# Strain along [010] under uniaxial stress and the volume per atom of NiPdPt2 (Pmmm): locating a target value

Exercise: at which strain along [010] under uniaxial stress does the volume per atom of NiPdPt2 (Pmmm) reach 14.33 Å³, within 0.01 Å³? We answer this with calculations using PET-OMat-S in UPET 0.3.1. A calculation is possible at -3.6, -2.4, -1.2 and 0 %, but at no other setting.

First, a run at 0 %. This gives 14.42 Å³. We have a value that is too high. It is known that stretching a crystal usually gives it more volume. This points to -2.4 % as the next setting. That run gives 14.36 Å³. Draw a straight line through the last two results. It meets the target near -3.6 %. We run at -3.6 %, the closest setting. The result is 14.33 Å³. This value is close enough to the target of 14.33 Å³. The search stops here.